For Si3Ge2 (C2/m), the question is which biaxial strain in the (001) plane brings the mean nearest-neighbour distance to 2.374 Å, within 0.002 Å. This is answered by calculations with PET-MAD-S 1.6 in UPET 0.3.1. Runs are limited to -2, -1, 0, +1 and +2 %, and no intermediate settings are available.

At +2 %, the starting point, the result is 2.390 Å.
Physically, stretching a crystal usually moves its atoms apart. As the value so far is too high, the next run was made with +1 %, which yields 2.382 Å.
From the last two runs, a linear estimate puts the target at roughly 0.0 %. The run at 0 %, the nearest available setting, gives 2.374 Å.
This lies within the tolerance, and the search is complete after three runs in total.